Using PBE in CP2K, we search for the biaxial strain in the (10-10) plane at which the minimum direct gap of YGa2InO6 (R3) lies within 0.02 eV of 2.20 eV. The setting cannot be varied freely here, because results can be obtained at 0, +1, +2 and +3 % and at no other values.

We begin at 0 % and obtain 2.30 eV. With the first setting taken from one end of the range, the value it gives is too high, and so the search can only continue in one direction. Moving on to +2 %, we obtain 2.09 eV.

If the last two results are joined by a straight line, the target falls at about +1.0 %. We calculate at +1 %, the available setting nearest to it, and get 2.20 eV. That is close enough to 2.20 eV to meet the tolerance, and the search is therefore finished.

For reference, every run from this exercise is collected in the following table in the order it was carried out.

```
strain (%),minimum direct gap (eV)
0,2.30
2,2.09
1,2.20
```